Using PBEsol in VASP, the band gap is calculated for one candidate after another, in order to find which of 10 crystals that contain cadmium reaches 0.6 eV within 0.1 eV.

The values of formation energy from earlier calculations are collected in the following table.

```
candidate          formation energy (eV/atom)
Cd3TeSe2 (I4/mmm)                     -0.3751
Cd4TeSeS2 (I-42m)                     -0.5220
ZnCdCu2O4 (Pm)                        -0.7917
Cd4Se3S (Cm)                          -0.5695
MgZn2CdO4 (I-42m)                     -1.6585
MgZn4CdS6 (C2)                        -0.8731
MgCdO2 (R-3m)                         -1.9024
MgZnCd2Se4 (I-4)                      -0.7442
MgCdS2 (I-42d)                        -1.0171
LiCd (CsCl type)                      -0.2556
```

Among crystals that contain cadmium, the band gap has in earlier results mostly fallen as the formation energy rises, and the search is guided accordingly.

For MgZnCd2Se4, the first candidate, the calculation gives 1.1 eV.

Since the value is too high, a candidate with a higher formation energy is chosen, namely Cd3TeSe2 (-0.3751 eV/atom). The calculation gives 0.0 eV.

A straight line through the last two results puts the target at a formation energy of about -0.5764 eV/atom. Of the crystals left, Cd4Se3S comes nearest, with -0.5695 eV/atom. It gives 0.6 eV.

This crystal therefore satisfies the condition, and the search ends after three runs.